## Which of the crystals that contain strontium meets a set transverse speed of sound

The aim was to find which of 16 crystals that contain strontium had a transverse speed of sound of 1.515 km/s, within 0.090 km/s. The transverse speed of sound was calculated for one candidate at a time with PET-OMAD-S in UPET.

The table below gives the known mean atomic mass of every candidate.

```
candidate          mean atomic mass (u)
SrYPb6 (Fm-3m)                      177
SrSi (Cmcm)                          58
SrPdGe3 (I4mm)                       82
SrCa3Br2N2 (Pm)                      49
SrGa2Au3 (P6/mmm)                   136
SrCd2Sb2 (P-3m1)                    111
Sr3CaSi8 (C222)                      44
BaSr3F8 (Pm-3m)                      46
SrGa2Pt3 (P6/mmm)                   135
SrGaGeH (P3m1)                       58
SrLi3 (Fm-3m)                        27
Sr2CaSe3 (P-3m1)                     75
SrCa3Pb12 (Im-3m)                   168
SrAl2C2 (P-3m1)                      33
SrOs4Sb12 (Im-3)                    136
Sr2Zn4InTl (R-3m)                    94
```

The choice of candidates followed a trend seen in earlier results for crystals that contain strontium: where the mean atomic mass was higher, the transverse speed of sound was mostly lower.

1. The first candidate was SrGa2Pt3, with a calculated transverse speed of sound of 2.265 km/s.
2. The result lay above the target. The next candidate, SrYPb6, had a higher mean atomic mass (177 u) and gave 1.295 km/s.
3. The last two results, joined by a straight line, pointed to a mean atomic mass of about 167 u. Among the remaining crystals, SrCa3Pb12 was closest at 168 u, giving 1.248 km/s.
4. The rule of thumb failed for SrCa3Pb12, whose result lay further from the target. The mean atomic mass was therefore not the whole story, and the search proceeded. Since the value fell short of the target, SrGa2Au3 was chosen for its lower mean atomic mass of 136 u. Its result was 1.552 km/s.

It matched 1.515 km/s within the tolerance, which identified it as the crystal looked for. The search took four runs.